Using PET-OMat-S in UPET, we search for the share of Ge replaced by C that gives Si3Ge5Sn2 (C2) a lattice parameter b of 5.8260 Å, within a tolerance of 0.0100 Å. In this set of calculations, runs are possible at 0, 6.67, 10 and 20 % and nowhere in between.

We start at 10 % and get 5.7110 Å. This lies below the target. To see which way the value moves, we run at 0 % as well and get 5.8299 Å. This is within the tolerance, and no further runs are needed. An interpolation between the runs puts the exact 5.8260 Å at about 0.33 %.